The question is which pressure gives Si3GeSn2 (I-4m2) a lattice parameter c of 17.4056 Å, within 0.0100 Å. It was answered by calculations with PBEsol in GPAW. Bear in mind that we can only look at 0, 1, 2 and 3 GPa, since those are the settings for which runs can be done here.

The first run, at 0 GPa, gives 17.5633 Å. The value so far is too high. Since pressure usually shortens the lattice parameters, the next setting to try is 2 GPa, which gives 17.4042 Å. The search is finished: the result lies within the tolerance, reached in two runs.